I looked for the biaxial strain in the (0001) plane that gives Al3B3SbP2N3 (P31m) a mean nearest-neighbour distance of 1.806 Å, allowing 0.001 Å either way. The calculations use PBEsol in GPAW. The available runs cover -0.75, 0, +0.75 and +1.5 % and nothing in between.

The run at -0.75 % comes out at 1.788 Å. At this point the value was too low, and it is known that stretching a crystal usually moves its atoms apart. Following that, I tried +0.75 %, which gave 1.800 Å.

Drawing a straight line through the last two results puts the target at about +1.50 %. At +1.5 %, the nearest setting I can use, the result is 1.806 Å. That meets the target: at +1.5 % the value is 1.806 Å, reached after three runs.

Below is the full set of runs mentioned above, from first to last.

```
strain (%)  mean nearest-neighbour distance (Å)
-0.75                                     1.788
0.75                                      1.800
1.5                                       1.806
```